**Setting the density of CrWB8 (C2/m) by biaxial strain in the (010) plane**

Target: a density of 6.520 g/cm³ for CrWB8 (C2/m), to within 0.010 g/cm³, by varying the biaxial strain in the (010) plane. Calculations were done with PBEsol in VASP. Calculations can only be run at the following settings: 0, +0.8, +1.6 and +2.4 %.

Starting at 0 %, we obtain 6.766 g/cm³.

So far the result is too high, and stretching a crystal usually lowers its density. That points to +1.6 %, which gives 6.599 g/cm³.

The last two points, joined by a straight line, meet the target at about +2.36 %. We used +2.4 %, the nearest setting, which gives 6.517 g/cm³.

Close enough to 6.520 g/cm³, so the search is complete.

Every run mentioned above appears in the table that follows, listed in order of calculation.

| strain (%) | density (g/cm³) |
|---|---|
| 0 | 6.766 |
| 1.6 | 6.599 |
| 2.4 | 6.517 |